### Finding the biaxial strain in the (100) plane that gives NiPtGe2 (Pm) the desired density

The search described below seeks the biaxial strain in the (100) plane at which NiPtGe2 (Pm) has a density of 10.629 g/cm³, within 0.020 g/cm³, with every run done with PET-OMat-S in UPET. Runs are available at -2.4, -1.2, 0, +1.2 and +2.4 % and at no other settings, which means the setting in question can only be one of these.

The first run, at 0 %, gives 10.812 g/cm³. It is known that stretching a crystal usually lowers its density. With the current value too high, this pointed the search toward +2.4 %, and the run there gave 10.616 g/cm³. This satisfies the tolerance, and the search is complete.